# Finding the strain along [100] under uniaxial stress at which Ta2NbVC4 (Pmm2) reaches a given density

Using GPAW and LDA, we sought the strain along [100] under uniaxial stress at which the density of Ta2NbVC4 (Pmm2) comes to 11.30 g/cm³, with a tolerance of 0.01 g/cm³. No setting other than -2.25, -1.5, -0.75 and 0 % can be run.

First result: 11.26 g/cm³, at -1.5 %.

The current value is too low. Stretching a crystal usually lowers its density, so -2.25 % is the next choice, and it gives 11.31 g/cm³.

The target, 11.30 g/cm³, is met within tolerance, and the search ends.